Goal: a minimum direct gap of 0.37 eV, to within 0.03 eV. The candidates are 9 crystals of space group P3m1. PBE+D2 calculations in Quantum ESPRESSO are run for one at a time. Each crystal structure was first relaxed with PBE+D3(BJ), then used in these calculations. Known beforehand is the mean atomic mass of each candidate:

```
candidate	mean atomic mass (u)
Mo2Te2SeS	93.0
GaIn3Se3S	85.4
In4Se3S	91.0
GaInSe2	85.6
Al4Se3S	47.1
Ga3InS4	56.5
Ga4Se3S	68.5
Mo2TeSe3	92.7
Ga3InTe4	104.3
```

We can use a trend here. Earlier results for crystals of space group P3m1 show that the minimum direct gap is mostly smaller where the mean atomic mass is higher. This points to the next candidate.

1. We start with GaInSe2. The result is 0.45 eV.
2. Too high. We move to a higher mean atomic mass and pick Mo2TeSe3 (92.7 u). The result is 1.10 eV.
3. This goes against the rule of thumb. Mo2TeSe3 moved the result away from the target. Other factors matter besides mean atomic mass. The search continues. A higher mean atomic mass should lower the result, so Ga3InTe4 (104.3 u) is calculated next, giving 0.27 eV.
4. Below target, so the search turns to a lower mean atomic mass. Mo2Te2SeS has 93.0 u and gives 0.37 eV.

That is close enough to 0.37 eV. The search ends after four runs.